Sn4Se3S5 (Cm): setting the volume per atom with the biaxial strain in the (100) plane

The question here is at which biaxial strain in the (100) plane the volume per atom of Sn4Se3S5 (Cm) reaches 22.4 Å³, within 0.1 Å³. We answer it with LDA calculations in CP2K. The available settings are limited to -4.5, -3, -1.5 and 0 %.

We start at 0 % and get 23.6 Å³. Our current value is too high, and stretching a crystal usually gives it more volume. The search therefore moves to -3 %, which gives 22.7 Å³.

The last two runs, joined by a straight line, put the target at roughly -4.0 %. At -4.5 %, the closest setting to that, the result is 22.3 Å³. The result is close enough to the target, so we are done after three runs.